We have 10 crystals that contain cobalt to choose from. We want one with a density of 12.00 g/cm³, give or take 0.30 g/cm³. Each candidate is calculated in turn with MACE-MPA-0 in MACE.

Each candidate comes with a known mean atomic mass, listed here:

```json
[
  {"candidate": "FeCoNi2B4", "structure": "Pm", "mean atomic mass (u)": 34.4},
  {"candidate": "Al8CoNiIr2", "structure": "C222", "mean atomic mass (u)": 59.8},
  {"candidate": "CoAg2SnS4", "structure": "I-42m", "mean atomic mass (u)": 65.2},
  {"candidate": "Hf6CoBi2", "structure": "P-62m", "mean atomic mass (u)": 172.0},
  {"candidate": "HfVCoSi2", "structure": "I-4m2", "mean atomic mass (u)": 68.9},
  {"candidate": "FeCo2Pt", "structure": "Pmm2", "mean atomic mass (u)": 92.2},
  {"candidate": "LiCoAs", "structure": "P4/nmm", "mean atomic mass (u)": 46.9},
  {"candidate": "CoP2O6", "structure": "C2/c", "mean atomic mass (u)": 24.1},
  {"candidate": "AlFeCo2", "structure": "Cmmm", "mean atomic mass (u)": 50.2},
  {"candidate": "Co2NiPd", "structure": "P-6m2", "mean atomic mass (u)": 70.7}
]
```

Earlier results for crystals that contain cobalt link the two properties: a higher mean atomic mass mostly comes with a higher density. This holds for crystals that contain cobalt, and we use it to guide the choice.

The first candidate is AlFeCo2. Its density comes out as 7.13 g/cm³. This is too low, so we go to a crystal with a higher mean atomic mass. That is FeCo2Pt, with 92.2 u. Its result is 12.10 g/cm³. Target met: FeCo2Pt comes out at 12.10 g/cm³. In total we made two runs.